We want the pressure at which ZnSe (rock salt) has a lattice parameter a of 5.17 Å, to within 0.01 Å. To find it we run MS-PBEl in VASP at several settings. Only 0, 2, 4 and 8 GPa are available as settings for a run.

At 0 GPa the result is 5.34 Å. The current result is too high. It helps to recall that pressure usually shortens the lattice parameters. Following that, we moved to 2 GPa, with a result of 5.29 Å.

A linear estimate from the last two runs points to about 6.8 GPa. We run at the closest available setting, 8 GPa, and get 5.17 Å. That is close enough to 5.17 Å to count, so the search ends after three runs.

To keep the record complete, every run described above appears in the table below, earliest first.

| pressure (GPa) | a (Å) |
|---|---|
| 0 | 5.34 |
| 2 | 5.29 |
| 8 | 5.17 |